### Setting the change in volume per atom of ZrZnIr4 (F-43m) by adjusting the pressure

Problem: find the pressure for which the change in volume per atom of ZrZnIr4 (F-43m) is -0.57 %, within 0.08 %. Method: calculations with LDA, carried out in VASP 6.6.1. Calculations can only be carried out at the following settings: 1.5, 3, 4.5 and 6 GPa.

A first run is made at 6 GPa, and it gives -2.10 %. Next comes 3 GPa, which gives -1.08 %. It is chosen because the first run, made at the extreme setting, gave a value that was too low, so only settings on the opposite side are left to try. From a straight line through the two latest points, the target should be near 1.5 GPa. At 1.5 GPa, the nearest possible setting, we get -0.55 %. At 1.5 GPa, the value is -0.55 %, which meets the target of -0.57 %. The search took three runs.